# Screening crystals that contain copper by maximum zone-centre phonon frequency without LO shift

The runs below search 14 crystals that contain copper for one with a maximum zone-centre phonon frequency without LO shift of 1024.2 cm⁻¹, within 20.0 cm⁻¹. Candidates are taken in turn, and each is calculated with r2SCAN in the unnamed code. Before any calculation of the target property, the mean atomic mass of every candidate was already available, as listed below.

| candidate | mean atomic mass (u) |
|---|---|
| TiCu (P4/mmm) | 55.7 |
| CuRh (P-3m1) | 83.2 |
| AlCuRu2 (Pmm2) | 73.2 |
| CuPN2 (I-42d) | 30.6 |
| GaCu3 (Cu3Au type) | 65.1 |
| TaCu2 (P6/mmm) | 102.7 |
| AlCuAu2 (I-4m2) | 121.1 |
| ZnCu2PbSe4 (I-42m) | 89.4 |
| SrCu2O2 (I4_1/amd) | 49.3 |
| Cu2ZnSnSe4 (I-42m) | 78.4 |
| CaCu2P2 (I4/mmm) | 45.8 |
| AlCuIr (P3m1) | 94.2 |
| GaCuHg2S4 (I-4) | 82.8 |
| Al6CuPt2 (I4/mmm) | 68.4 |

Since earlier results for crystals that contain copper show that those with a higher mean atomic mass mostly have a lower maximum zone-centre phonon frequency without LO shift, the mean atomic mass served as a guide in choosing the next candidate.

1. Calculating CuRh first yields a maximum zone-centre phonon frequency without LO shift of 253.1 cm⁻¹.
2. Being below the target, this calls for a lower mean atomic mass. The next candidate is therefore CuPN2, whose mean atomic mass of 30.6 u leads to 1016.4 cm⁻¹.

This crystal is therefore the one the search was looking for, found after two runs.